Among 8 films that contain chlorine, which reaches an electron affinity of 2.464 eV to within 0.100 eV? Calculations with SIESTA at the PBE+D3(BJ) level, one crystal at a time, decide it.

Each candidate's mean nearest-neighbour distance, from earlier calculations:

| candidate | crystal structure | film | mean nearest-neighbour distance (Å) |
|---|---|---|---|
| Ag2BrCl(11-20) | R-3m | 3.9 Å | 2.6279 |
| RbLaCl4(11-20) | R-3m | 5.1 Å | 2.8513 |
| Rb2KCl3(110) | – | 8 Å, Rb at the surface | 3.3094 |
| K3BrCl2(001) | Immm | 6.9 Å | 3.1738 |
| KCl(110) | – | 8 Å, K at the surface | 3.2470 |
| CsGeBr2Cl(010) | Cm | 16.0 Å | 2.7708 |
| KNa2Cl3(110) | – | 8 Å, Na at the surface | 3.0645 |
| LiCl(001) | rock salt | 7.6 Å | 2.4903 |

For films that contain chlorine, earlier results mostly pair a larger mean nearest-neighbour distance with a smaller electron affinity, and this guides the search.

For Rb2KCl3(110), the first candidate, the result is 0.323 eV.

Since the value is too low, we pick RbLaCl4(11-20) with its smaller mean nearest-neighbour distance (2.8513 Å) and obtain 2.463 eV.

The result is within tolerance, so this is the crystal sought, and the search ends after two runs.